The question was at which pressure the band gap of Sc5Al3N8 (R-3m) reached 2.06 eV, within 0.01 eV. It was answered with PBE0 calculations in VASP 6.6.1. The crystal structures had been relaxed with r2SCAN before these calculations. Runs were available for 0, 4, 8 and 12 GPa, and only for these.

At 0 GPa, the starting point, the result was 2.17 eV. With the first run at the end of the range and its value too high, only one direction was left to search. The run at 8 GPa followed and returned 2.10 eV.

A linear estimate from the last two runs put the target at about 12.6 GPa. The run was made at 12 GPa, the closest setting available, and gave 2.07 eV. This was within the tolerance, and the search ended after three runs.